## Looking through crystals that contain titanium for a set value of formation energy

The question is which of 9 crystals that contain titanium has a formation energy of -0.84 eV/atom, to within 0.10 eV/atom. The formation energy is calculated for one candidate at a time with r2SCAN in GPAW 26.7.0. For each candidate, the mean nearest-neighbour distance from previous calculations is listed below.

```
candidate,mean nearest-neighbour distance (Å)
BaSrTi2O6 (P4/mmm),2.13
ScTi2CuO6 (I-42m),2.01
TiMoN2 (Imm2),2.15
TiSi (Pnma),2.48
Ti2V2PdSi3 (Pmmm),2.56
Ca2TiSnO6 (P4/mmm),2.10
HfTi2SiO8 (Immm),1.88
Ti3TaSi4 (Pmmm),2.60
NaTiCu3Se4 (P-43m),2.45
```

As a guide: in earlier results for crystals that contain titanium, a larger mean nearest-neighbour distance usually came with a higher formation energy. A first run on TiMoN2 returns a formation energy of -1.19 eV/atom. Too low. Moving to a larger mean nearest-neighbour distance, we try NaTiCu3Se4 (2.45 Å), which gives -0.80 eV/atom. That is the one. Two runs in all.